We searched for the share of Cd replaced by Mg that brought the lattice parameter c of CdHgS2 (R3m) to 20.0746 Å, within 0.0200 Å, using PET-OMAD-S calculations in UPET. Calculations were possible only at 0, 33.3, 66.7 and 100 %, so the search was restricted to these settings.

The first run, at 0 %, gave 20.2201 Å.

The opening run sat at one end of the range of settings, and its result was too high. That left settings on one side only, and the run at 33.3 % that followed gave 20.0802 Å.

This met the requirement, and no further runs were made.